Which of 15 films with (10-10) faces has a surface energy of 1.02 J/m² within 0.06 J/m²? Candidates are calculated one at a time with MACE-MPA-0+D3(BJ) in MACE.

Candidate mean nearest-neighbour distances from earlier calculations are tabulated below.

| candidate | crystal structure | film | mean nearest-neighbour distance (Å) |
|---|---|---|---|
| InCuO2(10-10) | R-3m | 3.8 Å | 1.935 |
| GaSb(10-10) | wurtzite | 3.8 Å | 2.651 |
| BaNaP(10-10) | P-62m | 13.6 Å | 3.009 |
| GeS2(10-10) | P3_221 | 11.5 Å | 2.228 |
| Sc2GaInO6(10-10) | P-3m1 | 5.8 Å | 2.011 |
| YAuO2(10-10) | P6_3/mmc | 6.1 Å | 2.077 |
| RhAgO2(10-10) | P6_3/mmc | 10.6 Å | 2.041 |
| AlInCu2O4(10-10) | P-3m1 | 8.0 Å | 1.894 |
| AlInO3(10-10) | P6_3/mmc | 8.5 Å | 1.914 |
| ScAl2Ga3N6(10-10) | P31m | 4.8 Å | 1.862 |
| Si3Ge6SnPb2(10-10) | P31m | 12.4 Å | 2.492 |
| ZnO(10-10) | wurtzite | 8.5 Å | 1.929 |
| LaCuO2(10-10) | R-3m | 7.8 Å | 1.900 |
| MgS(10-10) | P6_3mc | 10.5 Å | 2.372 |
| CaMgO2(10-10) | R-3m | 4.6 Å | 2.063 |

Guide for films with (10-10) faces: a larger mean nearest-neighbour distance mostly means a lower surface energy, according to earlier results.

The search starts with AlInO3(10-10), which gives 1.22 J/m². Since the value exceeds the target, RhAgO2(10-10) is chosen next for its larger mean nearest-neighbour distance of 2.041 Å. Result: 1.18 J/m². A straight line through the last two results places the target at a mean nearest-neighbour distance of about 2.549 Å. Of the remaining candidates, Si3Ge6SnPb2(10-10) is nearest, at 2.492 Å, and gives 0.69 J/m². By a linear estimate from the last two results, the target lies at a mean nearest-neighbour distance near 2.188 Å. GeS2(10-10), at 2.228 Å, is the closest remaining candidate and gives 0.21 J/m². The result for GeS2(10-10) moved away from the target, contrary to the rule of thumb. The mean nearest-neighbour distance is therefore not the only factor. The search continues. To raise the value, a crystal with a smaller mean nearest-neighbour distance is taken: CaMgO2(10-10), at 2.063 Å. Its result is 2.01 J/m². Joining the last two results by a straight line gives a mean nearest-neighbour distance of roughly 2.154 Å for the target. The closest candidate left is YAuO2(10-10), with 2.077 Å. It gives 1.01 J/m². This is the crystal sought, and the search ends.